We are looking for a band gap of 10.7 eV, within 0.3 eV, among 11 crystals that contain fluorine. The band gap is calculated for one crystal at a time, with GLLB-SC in GPAW 26.7.0. Before these calculations, the crystal structures had been relaxed with PBE. The table below gives the mean atomic mass of each candidate, which is known beforehand.

```
candidate        mean atomic mass (u)
LiAsF6 (R-3)                       24
PBrF4 (P4/nmm)                     31
RbNaF2 (R-3m)                      37
MgZrF6 (Fm-3m)                     29
CdF2 (fluorite)                    50
Ba3CdF8 (Pm-3m)                    56
Sr2ClF3 (R3m)                      45
TiPb3F10 (Pmmm)                    61
CsTlBrF2 (Imm2)                    91
SrClF (P4/nmm)                     47
HfNF (Pmn2_1)                      70
```

Earlier results for crystals that contain fluorine show that those with a higher mean atomic mass mostly have a smaller band gap. We use this to guide the choice.

Our first calculation is for CsTlBrF2, and it gives a band gap of 3.7 eV.

This is too low, so a crystal with a lower mean atomic mass is chosen next: Sr2ClF3, with a mean atomic mass of 45 u. It gives 10.7 eV.

That matches the target of 10.7 eV, so the search ends with this crystal.